To find out which biaxial strain in the (0001) plane brought the elastic constant C33 of YScAlN3 (P3m1) to 481 GPa (within 4 GPa), I did a series of calculations in Quantum ESPRESSO with PBEsol. Runs were possible at -3, -2, -1 and 0 % and at no other settings.

The starting point was 0 %, and the run there gave 429 GPa. The result from the first run, made at an end setting, was too low. Because no setting existed past that end, the search could only continue in one direction, and −1 % gave 454 GPa. The last two runs, joined by a straight line, pointed to about −2.1 %. The closest setting I could use was −2 %, and it gave 480 GPa. The result was within the tolerance, which ended the search after three runs.